## Search of crystals that contain mercury for a set value of volume per atom

The aim is to find which of 9 crystals that contain mercury has a volume per atom of 27.66 Å³, to within 0.40 Å³. The volume per atom is calculated with r2SCAN in VASP, one candidate at a time.

Known values of mean atomic mass for the candidates are as follows.

```
candidate,mean atomic mass (u)
CdHg5Se6 (P1),132.43
ZnHg2S3 (I-4m2),93.79
HgPbTe2 (P4/mmm),165.75
HgSn3S4 (R-3m),85.62
ZrCuHg2 (F-43m),138.99
Zn3CdHgSe5 (Imm2),90.40
HgSiO3 (R32),55.33
HgBi3 (I4/mmm),206.88
MgHgSe2 (R3m),95.71
```

Among crystals that contain mercury, a higher mean atomic mass has mostly gone with a larger volume per atom in earlier results, and the choice of candidates is guided by this.

The first calculation, for HgSn3S4, yields 23.51 Å³. That falls short, so the next candidate is CdHg5Se6, with a higher mean atomic mass of 132.43 u. The calculation gives 27.28 Å³. Being within the tolerance, this crystal satisfies the search, and no further candidates are examined.